In search of the right share of Sc replaced by Al: the mean nearest-neighbour distance of Sc3InO6 (Cm)

At which share of Sc replaced by Al does the mean nearest-neighbour distance of Sc3InO6 (Cm) reach 1.949 Å, within 0.010 Å? Calculations with PBEsol in VASP 6.6.1 are used to answer this question. Calculations are available only at the following settings: 0, 33.3, 66.7 and 100 %.

A first calculation at 0 % yields 2.042 Å. With the extreme setting of the first run giving too high a result, every remaining candidate lay on a single side of it. Of these, 66.7 % was tried next, and the calculation returned 1.924 Å. Since the target falls between the values found at 0 % and 66.7 %, a setting in between, 33.3 %, is tried next. The result is 1.978 Å. This search finds no suitable setting. The results for the neighbouring settings 33.3 % and 66.7 % enclose 1.949 Å, though neither comes within the tolerance. The nearer result belongs to 66.7 %, at 1.924 Å, and a linear interpolation between the pair meets the target at about 51 %.